The question for CaZn2CdO4 (Amm2) is which biaxial strain in the (010) plane puts its volume per atom at 15.01 Å³, allowing 0.02 Å³ either way. We find out with PBEsol calculations in Quantum ESPRESSO. Calculations were possible only at -1.5, 0, +1.5 and +3 %.

The search begins at 0 %, with a result of 14.70 Å³.

The value so far is too low. Since stretching a crystal usually gives it more volume, the next setting should lie on the side that corrects this, so we try +1.5 %, which gives 14.85 Å³.

Drawing a straight line through the last two results, we expect the target at about +3.1 %. The nearest setting we can use is +3 %. It gives 15.00 Å³.

That is close enough to the target of 15.01 Å³, and the search stops after three runs.